**Searching crystals that contain selenium for a wanted band gap**

Among 10 crystals that contain selenium, which one reaches a band gap of 1.44 eV, within 0.10 eV? We calculate the band gap with LAK in VASP 6.6.1, candidate by candidate. The crystal structures were relaxed beforehand with LDA. We already know the mean atomic mass of every candidate. It is listed below:

```
candidate,structure,mean atomic mass (u)
Zn2TeSe,P3m1,84.3
Cs4WSeO6,P3,74.2
Zn3Cd2Se2S3,R3m,67.5
CsRb3WSeO6,P3,62.3
Sn4Te3Se,R-3m,117.1
Sn4SeS7,R3m,64.9
BeSe,zinc blende,44.0
GaInSe3,Cm,84.3
Ge4Te2SeS,C2/m,82.1
Li7TaSe6,R3,50.2
```

We know something from earlier results. In crystals that contain selenium, the band gap is mostly smaller when the mean atomic mass is higher. The search uses this.

First candidate: Cs4WSeO6, with a band gap of 2.84 eV.

The last result is too high. So the next candidate has a higher mean atomic mass: Zn2TeSe, at 84.3 u. It gives 1.43 eV.

This is the crystal we wanted. No further candidates are needed.